We search 9 crystals of space group P-6m2 that contain tantalum for a bulk modulus of 37 GPa, allowing a tolerance of 8 GPa. Each candidate is treated individually with MACE at the MACE-MPA-0 level.

The formation energy of each candidate, known from earlier calculations, is listed below.

| candidate | formation energy (eV/atom) |
|---|---|
| Zr3TaC4 | -0.56 |
| TaVBe2Ga2 | -0.16 |
| Ti2TaN3 | -1.34 |
| ScTaBO | -1.39 |
| Zr2HfTaN4 | -1.58 |
| CaMg4Ta | 0.26 |
| TaAlMoC | -0.37 |
| TaNb5N6 | -1.10 |
| TaNb3N4 | -1.10 |

Within crystals of space group P-6m2 that contain tantalum, a higher formation energy has mostly been found together with a lower bulk modulus in previous results, and this observation informs which candidate is examined next. The search starts with Zr3TaC4, which gives 193 GPa. This result is too high, so a crystal with a higher formation energy is chosen next: CaMg4Ta, with a formation energy of 0.26 eV/atom. It gives 37 GPa. Accordingly, this is the crystal in question, and the search ends here.